Selecting by elastic constant C13 among crystals of space group I4/mmm

In this section I look among 14 crystals of space group I4/mmm for one whose elastic constant C13 is 218.11 GPa, to within 6.00 GPa. Each candidate was calculated in turn with SevenNet-0, using SevenNet.

The table below gives the formation energy for each candidate, as obtained in earlier calculations.

```
candidate   formation energy (eV/atom)
Zr2NbO6                          -2.96
Al2NiPt                          -0.83
Hf2TiC2O                         -1.50
Fe2NiPt                          -0.11
Ba3Sc2O5F2                       -3.38
MnNi2Pd                          -0.08
Ta3Cu2                            0.03
Pt2Ru3                            0.08
Ca2Eu2As2O                       -1.76
ZrAl8Co4                         -0.57
Ba4SrO5                          -2.58
Fe4CoNi3                         -0.05
Mg2HgSn2S5                       -0.69
Gd2CuS4                          -1.36
```

Earlier results for crystals of space group I4/mmm show that those with a higher formation energy mostly have a higher elastic constant C13. I use this to guide the choice of the next candidate. The first candidate is Mg2HgSn2S5, with an elastic constant C13 of 34.58 GPa. This is too low, so I turned to a crystal with a higher formation energy: Ta3Cu2, whose formation energy is 0.03 eV/atom. It gives 192.23 GPa. Since the value falls short of the target, the next candidate should have a higher formation energy. I chose Pt2Ru3 (0.08 eV/atom) and obtained 215.62 GPa. With this, I have found the crystal sought. The search took three runs.